The question is at which pressure the lattice parameter a of In2CuAu4Sn (Pmm2) reaches 3.1499 Å, within 0.0300 Å. I answered it with PET-OMat-S calculations in UPET. The choice is limited to 0, 4, 8, 12 and 16 GPa, so any answer has to be one of those.

The first run, at 16 GPa, gives 3.0757 Å. At this point the result is too low. The physics helps here: pressure usually shortens the lattice parameters. So 8 GPa is the sensible next step, and it returns 3.2479 Å. Drawing a straight line through the last two points puts the target near 12.6 GPa. The closest setting I can use is 12 GPa, and it gives 3.1581 Å. The result is within the tolerance around the target, which ends the search after three runs.